Progress on screening crystals that contain tungsten by phonon-limited resistivity at 300 K

The task is to pick out, from 10 crystals that contain tungsten, one with a phonon-limited resistivity at 300 K of 9.84 μΩ cm within 0.80 μΩ cm. The candidates are calculated singly with PBEsol in the unnamed plane-wave code.

Earlier calculations already give the Fermi velocity of each candidate, listed below.

| candidate | structure | mean Fermi velocity (×10⁵ m/s) |
|---|---|---|
| WP | WC type | 6.889 |
| TiAlIrW | F-43m | 3.239 |
| AgW3 | Cu3Au type | 6.330 |
| Nb3W | P4/mmm | 5.611 |
| TaWMo | P3m1 | 7.532 |
| VWPC | R3m | 3.520 |
| W2SiC | P-6m2 | 4.887 |
| TiCuRuW | P4mm | 3.701 |
| IrRuWMo | Pmmm | 6.148 |
| AgPtW2 | Pmm2 | 4.042 |

For crystals that contain tungsten, past results suggest that a lower phonon-limited resistivity at 300 K usually comes with a higher Fermi velocity. We pick candidates with that in mind.

Starting with Nb3W, we get a phonon-limited resistivity at 300 K of 10.80 μΩ cm. To bring the value down to the target, we chose a crystal with a higher Fermi velocity, namely IrRuWMo at 6.148 ×10⁵ m/s. The result is 9.90 μΩ cm. That matches the target of 9.84 μΩ cm, so this crystal is our answer and the search is done.